## Target formation energy in crystals of two elements

Goal: find one of 12 crystals of two elements with a formation energy of -1.64 eV/atom, within 0.10 eV/atom. Candidates are calculated one by one with MACE-MPA-0+D3(BJ) in MACE 0.3.16.

The following table gives the known mean nearest-neighbour distance of the candidates. All values are from earlier calculations.

```
candidate  structure  mean nearest-neighbour distance (Å)
ZnS             P3m1                                2.330
CdS        rock salt                                2.717
B2O3          P3_121                                1.373
Sc2O3           R-3c                                2.062
Nb2O5           C2/c                                1.880
Ga2O3           Cmcm                                1.968
Lu2O3          P-3m1                                2.203
ZrS2          Pca2_1                                2.522
HfCl4           P2/c                                2.376
SnO2            C2/c                                1.995
TaAs2           C2/m                                2.591
Bi3Sb5           R3m                                2.955
```

The search relies on a rule for crystals of two elements. From earlier results, those with a larger mean nearest-neighbour distance mostly show a higher formation energy.

1. Candidate 1 is Sc2O3, with a result of -3.75 eV/atom.
2. This is too low. So a crystal with a larger mean nearest-neighbour distance is next: CdS, with 2.717 Å. It gives -0.64 eV/atom.
3. The last two results give a linear estimate: a mean nearest-neighbour distance of about 2.506 Å. Of the candidates left, ZrS2 is closest, at 2.522 Å. It gives -1.57 eV/atom.

This crystal is the match. The search took three runs.